# Screening films that contain rubidium for a target electron affinity

Here the question is which of 10 films that contain rubidium reaches an electron affinity of 2.42 eV, give or take 0.20 eV. The electron affinity is computed for one candidate at a time, with PBE in ABINIT. The table below gives the band gap for each candidate, taken from earlier calculations.

```
candidate       crystal structure                    film  band gap (eV)
RbH(001)                rock salt                  15.1 Å          2.734
Rb3Bi(0001)              P6_3/mmc                   5.8 Å          0.147
Rb2SnBr6(111)               Fm-3m                  12.7 Å          1.468
RbF(001)                rock salt                  17.2 Å          4.849
CsRbPtCl6(110)              F-43m                   7.4 Å          2.131
Rb2S(111)                       –  9 Å, Rb at the surface          1.698
Rb2KF3(001)                     –  8 Å, Rb at the surface          4.686
RbKS(111)                       –   9 Å, K at the surface          1.872
RbAlO2(100)                Pna2_1                   8.5 Å          2.293
CsRbS(111)                      –  9 Å, Cs at the surface          1.503
```

Among films that contain rubidium, a larger band gap has mostly gone with a smaller electron affinity in earlier results. This guides which candidate to try next.

1. Starting with Rb2SnBr6(111), we obtain 4.92 eV.
2. Since the result is above the target, the next candidate should have a larger band gap. We choose Rb2KF3(001) (4.686 eV), which gives 0.74 eV.
3. Since the result is below the target, the next candidate should have a smaller band gap. We choose RbH(001) (2.734 eV), which gives 0.77 eV.
4. The result lies below the target, so we pick CsRbS(111), whose band gap of 1.503 eV is smaller. Its result is 0.98 eV.

The outcome of this search is negative. Based on the results in hand and on the rule that steered the choice of candidates, we expected the right crystal to have a band gap somewhere between 1.468 eV and 1.503 eV. The remaining candidates all lie outside that range, so no further run was set up. Of the crystals computed, CsRbS(111) gave the nearest value, 0.98 eV.